### Biaxial strain in the (010) plane and the mean nearest-neighbour distance of IrRuO4 (Cmmm)

Calculations with r2SCAN in GPAW 26.7.0 are used to determine the biaxial strain in the (010) plane at which IrRuO4 (Cmmm) has a mean nearest-neighbour distance of 1.936 Å, within 0.001 Å. Runs can be carried out at -2.4, -1.6, -0.8 and 0 %, and at no other settings.

A first calculation is made at 0 % and gives 1.944 Å. As the result is too high and stretching a crystal usually moves its atoms apart, the search moves to -0.8 %. That run gives 1.936 Å. In total two runs were needed, as this result falls within the tolerance.